# Finding the pressure that gives Rb4PdPtF12 (R-3m) a chosen density

Calculations with PBE, run in CP2K 2026.2, can tell us at which pressure the density of Rb4PdPtF12 (R-3m) comes to 4.51 g/cm³, within a tolerance of 0.05 g/cm³. Only the following settings can be computed: 0, 1.5, 3 and 6 GPa.

At 0 GPa, the starting point, the result is 4.17 g/cm³. The value so far is too low. Since pressure raises the density, the next setting to try is 3 GPa, on the side this points to. It gives 4.78 g/cm³. Drawing a straight line through the two most recent results points to about 1.7 GPa. We take the closest setting, 1.5 GPa, and get 4.51 g/cm³. The value now falls within the accepted range around the target, so the search is complete after three runs.

The table below lists every run described above, in the order in which it was carried out.

```
pressure (GPa),density (g/cm³)
0,4.17
3,4.78
1.5,4.51
```